## Candidates among crystals that contain sulfur for a chosen maximum zone-centre phonon frequency without LO shift

The aim is to find which of 10 crystals that contain sulfur has a maximum zone-centre phonon frequency without LO shift of 477.39 cm⁻¹, to within 10.00 cm⁻¹. The maximum zone-centre phonon frequency without LO shift is calculated for one candidate at a time with MACE-MPA-0+D3(BJ) in MACE 0.3.16.

For reference, the table below lists the bulk modulus of every candidate from previous calculations.

```
candidate  structure  bulk modulus (GPa)
WMo3TeS7        P3m1                64.4
YBiS2O        P4/nmm                76.0
Cs2ZnS2O6       R-3m                46.6
ZrHf2S6         C2/m                47.0
NbReWS6           Cm                58.2
Al6Se5S           Cm                38.7
HfSn4S10        C2/m                43.4
BiSbTe2S        C2/m                32.7
Bi4Se3S3        C2/m                35.3
MnReS4           P-1                57.6
```

Candidates are picked using a trend seen in earlier results for crystals that contain sulfur, where a higher bulk modulus mostly goes with a higher maximum zone-centre phonon frequency without LO shift.

The first candidate is MnReS4, with a maximum zone-centre phonon frequency without LO shift of 373.47 cm⁻¹.

Since this lies below the target, the next candidate is WMo3TeS7, with a higher bulk modulus of 64.4 GPa. It gives 483.31 cm⁻¹.

The search is complete after two runs, as this is the crystal sought.